Screening of crystals of space group Pmn2_1 for a target minimum direct gap

Among 8 crystals of space group Pmn2_1, a crystal with a minimum direct gap of 1.10 eV within 0.02 eV is sought. The candidates are calculated one after another with G0W0@PBE in VASP. The calculations were carried out on structures that had already been relaxed with rev-vdW-DF2. The mean atomic mass is already known for each candidate and is listed in the following table.

```
candidate,mean atomic mass (u)
Sn2SeS,87.1
SnPbTeS,121.4
GeSnSe2,87.3
Ge2SeS,64.1
Ge2IN,71.5
SnPbTeSe,133.1
GeSnS2,63.9
GePbPBr,97.7
```

For crystals of space group Pmn2_1, it is known from earlier results that the minimum direct gap is mostly smaller where the mean atomic mass is higher. This relation served as a guide in the search.

Calculation of Ge2IN as the first candidate yields 1.34 eV.

This result is too high, so a crystal with a higher mean atomic mass is taken next: GeSnSe2, with a mean atomic mass of 87.3 u. It gives 1.09 eV.

This crystal is therefore the one that was sought, and the search was concluded after two runs.